The goal is a density of 5.414 g/cm³ for ScAs (rock salt), with a tolerance of 0.050 g/cm³, and the setting we vary is the share of Sc replaced by La. Each run is a PET-OMAD-S calculation in UPET. The set of possible runs is limited to 0, 25, 50, 75 and 100 %.

Starting at 100 %, the result is 6.141 g/cm³. So the opening run was at the edge of the range, and it gave too high a value. There is no room to go further out, which means every remaining candidate is on one side. We take 50 % next and get 5.556 g/cm³.

That step went the right way, but not far enough, so we go further, to 0 %. It gives 5.023 g/cm³. A linear estimate from the last two points puts the target near 37 %. So we go to 25 %, the closest available setting, and get 5.294 g/cm³. Neither 25 % nor 50 % gives a result within the tolerance of the goal, even though 5.414 g/cm³ lies between them and they are neighbours. The closer one is 25 %, which gives 5.294 g/cm³. Interpolating linearly between the two results, we would expect to reach the target at about 36 %.

Putting it all together, this table shows each run in the sequence we did them.

```
share replaced (%)  density (g/cm³)
100                           6.141
50                            5.556
0                             5.023
25                            5.294
```